You wanted to know what strain along [11-20] under uniaxial stress brings the minimum direct gap of GaN (wurtzite) to 1.894 eV, give or take 0.004 eV. I ran PBE calculations in FLEUR MaX-R8.1 to find out. Bear in mind that the structures were relaxed with a different method, PBEsol, before these runs. Bear in mind that the only settings available for runs are 0, +0.5, +1 and +1.5 %.

At 0 %, the starting point, the result was 1.950 eV. The first run used a setting at one end of the range, and its result was too high. That leaves only the settings on one side, so I tried +0.5 % next, which gave 1.923 eV. A linear estimate from the last two points puts the target at roughly +1.04 %, so the next run was at +1 %, the closest available setting, giving 1.895 eV. That falls within the tolerance, so no further runs were needed.